Using HSE06 in the unnamed plane-wave code, we look through 11 crystals that contain molybdenum one by one for a Debye temperature of 426 K, within 10 K.

We already have the mean atomic mass for all the candidates. It is given in the table below.

```
candidate,structure,mean atomic mass (u)
NbW4Mo,C2/m,154.0
HfMoSi,P-62m,100.8
NbRuMo2,P4/mmm,96.5
MoP2,Cmc2_1,52.6
RuMoGe,P-6m2,89.9
MoC,NiAs type,54.0
GaMoO4,Cmmm,38.3
TaMoN2,Pmma,76.2
Ti2AlMo,P4/mmm,54.7
VMo3,Immm,84.7
VMoSi2Ge2,Aem2,58.1
```

The choice is guided by earlier results for crystals that contain molybdenum, in which candidates with a higher mean atomic mass mostly have a lower Debye temperature.

We start with MoP2, which gives 667 K.

Since the value is too high, a crystal with a higher mean atomic mass comes next. That is HfMoSi, at 100.8 u, and it yields 393 K.

From a straight line through the last two results, the mean atomic mass we want is about 95.0 u. The nearest remaining candidate is NbRuMo2 (96.5 u), giving 415 K.

Too low, then, so we look for a lower mean atomic mass and pick RuMoGe (89.9 u). The result is 430 K.

This is the crystal we were looking for, so the search ends here.